The task is to find which of 10 crystals of space group Pmn2_1 has a band gap of 0.59 eV, within 0.06 eV. The band gap is calculated for one candidate at a time with PBEsol in GPAW.

For each candidate, the volume per atom is available from earlier work and is summarised here.

\begin{tabular}{lr}
\hline
candidate & volume per atom (Å³) \\
\hline
MgCd2S3 & 23.9 \\
ScTaB2 & 11.8 \\
CdPbSe2 & 26.2 \\
Pt4Si3Ge & 15.3 \\
GaNi2Sb & 14.8 \\
NbSiSnC & 15.4 \\
Ge2SnPb & 29.9 \\
CdHgS2 & 25.1 \\
MgZnTe2 & 30.5 \\
OsTeSe & 20.4 \\
\hline
\end{tabular}

Earlier results for crystals of space group Pmn2_1 show that those with a larger volume per atom mostly have a larger band gap. This trend guides the choice of candidates here. For MgZnTe2, the first candidate, the calculation gave 1.68 eV. As the value is too high, the search moved to a smaller volume per atom, choosing OsTeSe (20.4 Å³). The calculation gave 0.55 eV. This identifies the crystal in question, and no further candidates were examined.